So, for AlN (wurtzite), we're looking for the pressure where the volume per atom comes out at 10.418 Å³, within 0.020 Å³. Each run is a MACE-MPA-0+D3(BJ) calculation in MACE 0.3.16. Here the choice is fixed in advance: a run is possible at 0, 1.5, 3, 4.5 and 6 GPa and at no other setting.

The first run, at 1.5 GPa, gives 10.330 Å³.

Here is the reasoning. The value is too low, and pressure lowers the volume per atom. Following that, we pick 0 GPa and get 10.419 Å³.

That is within the tolerance, so we stop.